At which biaxial strain in the (0001) plane does the band gap of SiSnC2 (P6_3mc) hit 1.739 eV, within 0.010 eV? We find out by running HSE06@PBE calculations in GPAW 26.7.0. The crystal structures had been relaxed beforehand with PBE. The settings available for runs are -2.4, -1.6, -0.8 and 0 %, and only those.

At -1.6 %, the first result is 1.821 eV. Too high so far. One run is not enough to know which way to go, so a second one at -0.8 % follows, giving 1.890 eV.

A straight line through the last two runs reaches the target at about -2.55 %. The nearest available setting is -2.4 %, which gives 1.735 eV. Good enough: it is inside the tolerance band around 1.739 eV, so no further runs are needed.

The table below lists every run from this memo in the order it was carried out.

| strain (%) | band gap (eV) |
|---|---|
| -1.6 | 1.821 |
| -0.8 | 1.890 |
| -2.4 | 1.735 |